Worked example: the biaxial strain in the (10-10) plane at which Ba2LaTaO6 (R-3) reaches a given in-plane stress

At what biaxial strain in the (10-10) plane does the in-plane stress of Ba2LaTaO6 (R-3) reach 1.972 GPa, to within 0.400 GPa? We answer this with calculations using PBEsol in the unnamed code. The settings at which a run can be made are -2.4, -1.2, +1.2 and +2.4 %, and none besides.

Starting at +2.4 %, the result is 3.292 GPa.
Our value is too high at this stage. Since more stretching needs more tensile stress, the next setting to try is +1.2 %, and it gives 1.695 GPa.
That result is close enough to the target of 1.972 GPa, and the search ends after two runs.
By interpolation between the runs made, the value would equal 1.972 GPa at roughly +1.41 %.